A scan over the pressure to reach a wanted density for AlAs (zinc blende)

For AlAs (zinc blende), we look for the pressure at which the density comes to 3.722 g/cm³ within 0.005 g/cm³. All runs use PET-OMAD-S and are done in UPET. Runs can be done at 0, 0.5, 1, 1.5 and 2 GPa, but not at any setting in between or beyond.

A first calculation at 1.5 GPa yields 3.774 g/cm³.
The current result is too high. Given that pressure raises the density, the setting 0.5 GPa is the sensible next step, and it yields 3.722 g/cm³.
That meets the target of 3.722 g/cm³. The search is complete after two runs.